Here are 8 crystals that contain boron. We want one whose volume per atom comes to 10.537 Å³, within 0.200 Å³. Candidates are calculated one after another with AM05 in VASP.

Before any calculation, the mean atomic mass of every candidate is at hand:

\begin{tabular}{lrr}
\hline
candidate & structure & mean atomic mass (u) \\
\hline
ScAlBN3 & P3m1 & 20.79 \\
W2B & Pbcn & 126.16 \\
Al2BSb2As & P3m1 & 63.87 \\
B4AsP2N & Amm2 & 24.26 \\
SiB6 & Pm-3m & 13.28 \\
Co2MoB4 & Immm & 36.72 \\
AlB2 & P6/mmm & 16.20 \\
BNO4 & I-4 & 14.80 \\
\hline
\end{tabular}

Earlier results for crystals that contain boron show a pattern. Those with a higher mean atomic mass mostly have a larger volume per atom. That helps steer the search. The first calculation is for ScAlBN3. It yields 10.125 Å³. This is below the target. A candidate with a higher mean atomic mass should help, and B4AsP2N has one, at 24.26 u. Its result is 10.627 Å³. The result falls within the tolerance. This is the crystal the search set out to find.